Target: a uniaxial stress of 2.43 GPa for Sc5AlN6 (C2/m), within 0.30 GPa, set by strain along [100] under uniaxial stress. Runs use PBE in VASP 6.6.1. Calculations are available only at -1, -0.5, +0.5 and +1 %.

The first run, at -1 %, gives -3.67 GPa. The value so far is too low. Since more stretching needs more tensile stress, the next setting is +0.5 %, which gives 1.74 GPa. The last step went the right way but not far enough, so the next run is at +1 %, further on. It gives 3.37 GPa. The search ends without a match. Settings +0.5 % and +1 % are neighbours whose results bracket 2.43 GPa, yet both fall outside the tolerance. Closest is +0.5 %, at 1.74 GPa, and a straight line between the two results meets the target near +0.71 %.